At what biaxial strain in the (0001) plane does the density of InAgO2 (R-3m) come to 6.777 g/cm³ (within 0.020 g/cm³)? To find out, we ran PBEsol calculations in ABINIT. The available settings are 0, +1.5, +3 and +4.5 %, and no others can be run.

At 0 %, the first calculation gives 7.208 g/cm³. Given that stretching a crystal usually lowers its density, and with the last value too high, the search moves on to +1.5 %. That run gives 7.058 g/cm³. The last two runs, joined by a straight line, point to about +4.3 %. So we take +4.5 %, the closest available setting, which gives 6.775 g/cm³. This falls inside the tolerance, so the search is finished.